We're looking among 13 crystals of space group P3m1 that contain sulfur for one with a minimum direct gap of 1.47 eV, give or take 0.06 eV. Each candidate is calculated with LDA (VWN) in FLEUR MaX-R8.1, one after the other. Before these calculations, the crystal structures had already been relaxed with PBEsol.

What we already know for every candidate is the mean atomic mass, listed here.

```
candidate,mean atomic mass (u)
MgCdHgS3,72
Mg3CdTeS3,51
MgCd2S3,58
CdPbTeS,120
Zn3HgSeS3,71
Zn5CdS6,53
MgZn5S6,45
MgZn3S4,44
Zn5HgS6,60
CdZnS2,60
Zn2HgS3,71
MgZn2Cd3S6,57
CaZn2Cd3S6,58
```

The choice is guided by earlier results for crystals of space group P3m1 that contain sulfur, in which a higher mean atomic mass mostly came with a smaller minimum direct gap. Let's begin with MgCdHgS3. Its minimum direct gap is 0.59 eV. The value is below the target, so we move to MgZn5S6, with its lower mean atomic mass of 45 u. It gives 2.06 eV. A linear estimate from the last two results points to a mean atomic mass of roughly 56 u. So we take MgZn2Cd3S6, whose mean atomic mass is 57 u, and get 1.24 eV. Fitting a straight line through the last two results gives a mean atomic mass near 54 u. We pick Zn5CdS6, at 53 u, the nearest one left, and get 1.46 eV. Since the result is within the tolerance of the target value, this is the crystal we wanted.